Search over share of Sn replaced by Ca for a specified lattice parameter a of SnSe (rock salt)

Target for this series: a lattice parameter a of 5.8754 Å for SnSe (rock salt), within 0.0070 Å, by adjusting the share of Sn replaced by Ca. Calculations are done with vdW-DF3-opt2 in Quantum ESPRESSO 7.5. Calculations could be carried out only at the following settings: 0, 25, 50, 75 and 100 %.

The series began at 75 %, with a result of 5.9174 Å. As the value is too high and the direction is not yet known, a second point was calculated at 100 %. The result was 5.8778 Å. This result falls within the accepted tolerance around the target of 5.8754 Å. No further setting was tested.